Screening crystals that contain niobium for a target volume per atom

The search covers 13 crystals that contain niobium and looks for a volume per atom of 22.5 Å³, allowing 0.6 Å³. Candidates are calculated singly with rev-vdW-DF2, using VASP. The table below gives the mean atomic mass of each candidate, which is available before the search begins.

```
candidate   structure  mean atomic mass (u)
NbInTe2Se2      P-6m2                   103
NbPF            P-6m2                    48
NbMoSe4            Cm                    84
NbCr2WN2         P4mm                    68
NbPtTe2Se2       P2/m                   117
NbSi5Ge3C3       P3m1                    41
Hf3Nb3CN5        P4mm                    75
NbSi4Ge4C         R3m                    51
Ta3NbSe8         Imm2                   106
NbVTe2Se2       P-6m2                    93
NbPtSe4        P2_1/m                   101
Nb2P3           P-6m2                    56
NbSnS4          P-3m1                    57
```

Earlier results for crystals that contain niobium indicate that a higher mean atomic mass mostly goes with a larger volume per atom, and the workflow uses this to choose among the candidates.

Starting the search, NbSnS4 is calculated first and gives 21.0 Å³. This is too low, so the next candidate should have a higher mean atomic mass. The choice is NbCr2WN2, whose mean atomic mass is 68 u, and it gives 10.9 Å³. The result for NbCr2WN2 moved away from the target, against the rule of thumb, which shows that mean atomic mass is not all that matters. The search continues. Since the result lies below the target, a crystal with a higher mean atomic mass is taken next: NbPtTe2Se2, at 117 u, which gives 25.2 Å³. Drawing a straight line through the two most recent results places the target near a mean atomic mass of 108 u. The nearest remaining crystal is Ta3NbSe8, at 106 u, which yields 22.2 Å³. This crystal is therefore the one the search was looking for, and the search ends after four runs.